We look for the thickness of a film with (100) faces that brings the mean nearest-neighbour distance of WMoSi4 (C2/m) to 2.540 Å, allowing a deviation of 0.003 Å. Each run uses PBEsol in GPAW. The available settings are 3.9, 7.8, 11.7 and 15.6 Å, and no other values can be run.

The search begins with a run at 3.9 Å, which gives 2.497 Å. Next comes 7.8 Å, which gives 2.538 Å. It is chosen because the first run, made at the extreme setting, gave a value that was too low, so only settings on the opposite side are left to try. The search is therefore complete after two runs, with the result within the tolerance.